Among 12 films that contain tungsten, we look for a surface energy of 2.50 J/m² within 0.10 J/m², calculating one candidate after another with PBEsol in VASP.

The table lists the mean nearest-neighbour distance for each candidate, taken from earlier calculations.

| candidate | crystal structure | film | mean nearest-neighbour distance (Å) |
|---|---|---|---|
| VWCN(11-20) | R3m | 7.5 Å | 1.9471 |
| WMo(100) | Cmmm | 11.0 Å | 2.6627 |
| WP(10-10) | wurtzite | 7.8 Å | 2.3510 |
| Ru3W(0001) | P6_3/mmc | 8.6 Å | 2.5541 |
| NbW3(010) | Cmmm | 4.5 Å | 2.5935 |
| TiW(100) | Cmmm | 11.0 Å | 2.6487 |
| TiW4(100) | C2/m | 12.8 Å | 2.6156 |
| Ta2W(100) | Fmmm | 8.1 Å | 2.6425 |
| WMoO5(010) | Amm2 | 5.6 Å | 1.8560 |
| TaWMo2(110) | Heusler | 9.0 Å | 2.6694 |
| WO2(100) | rutile | 7.4 Å | 1.9416 |
| WSi2(101) | I4/mmm | 5.9 Å | 2.5349 |

Among films that contain tungsten, a larger mean nearest-neighbour distance has mostly gone with a higher surface energy in earlier results, and the search uses this as a guide.

1. The first candidate is Ru3W(0001), and its surface energy comes out as 2.82 J/m².
2. This is too high, so the next candidate has a smaller mean nearest-neighbour distance: WSi2(101), with 2.5349 Å. It gives 2.51 J/m².

With this, the crystal that was looked for is found.